For MgGeO3 (R-3), the strain along [11-20] under uniaxial stress is sought at which the volume per atom comes to 9.656 Å³, with a tolerance of 0.005 Å³. Each run uses LDA as implemented in SIESTA. The available runs are restricted to the settings -0.75, 0, +0.75 and +1.5 %.

A first calculation at 0 % gives 9.684 Å³.

The last value was too high. Because stretching a crystal usually gives it more volume, the search continued at -0.75 %, where the value is 9.653 Å³.

This meets the target within the tolerance, and the search is concluded.